Search among 14 crystals of space group Cmmm that contain oxygen for a shear modulus of 104.64 GPa (tolerance 4.00 GPa). Each candidate run separately, SevenNet-l3i5 in SevenNet.

Earlier calculations give the following formation energy for the candidates.

| candidate | formation energy (eV/atom) |
|---|---|
| In4TeSeO4 | −0.97 |
| Zr2TiSiO8 | −2.95 |
| Ba3HfSn2O9 | −2.60 |
| NbRuO4 | −1.76 |
| Na7InO4 | −0.99 |
| TaNbO4 | −2.51 |
| SiTeO4 | −1.54 |
| BaSrHf2O6 | −3.37 |
| HfTa3O8 | −2.62 |
| Hf2SiGeO8 | −2.72 |
| TiTeO4 | −1.88 |
| ZrSiO4 | −2.78 |
| TaNb3O8 | −2.46 |
| RuPbO4 | −0.86 |

Earlier results for crystals of space group Cmmm that contain oxygen show that a higher formation energy mostly goes with a lower shear modulus. This guides the choice of candidates here.

Start with Ba3HfSn2O9: 92.71 GPa. This is too low, so the next candidate has a lower formation energy: Zr2TiSiO8, with −2.95 eV/atom. It gives 103.51 GPa. This is the crystal sought. Search closed.